**Search over biaxial strain in its plane for a prescribed film height of MgCdCl4 (single layer)**

To identify the biaxial strain in its plane giving a film height of 2.765 Å (tolerance 0.006 Å) for MgCdCl4 (single layer), we performed PBE+D3(BJ) calculations in VASP at several settings. Runs are available at 0, +0.8, +1.6 and +3.2 % and at no other settings.

We began at +1.6 %, which yields 2.829 Å.

The value is too high. A further run at +3.2 % was needed to determine the direction of the trend, and gives 2.768 Å. With the target of 2.765 Å now matched within the tolerance, the search ends after two runs.